The target is a band gap of 2.64 eV for GeSe (single layer), within 0.01 eV. We calculate with r2SCAN in GPAW to locate the biaxial strain in its plane that gives it. Runs are available at -1, -0.5, 0, +0.5 and +1 % and at no other setting.

We start at 0 % and obtain 2.61 eV. The first value falls below the target, and a single run leaves the direction open. A run at +0.5 % gives 2.58 eV. Drawing a straight line through the last two results places the target near -0.50 %. We take -0.5 %, the nearest setting we can use, and obtain 2.63 eV. This is within the tolerance, so the search ends.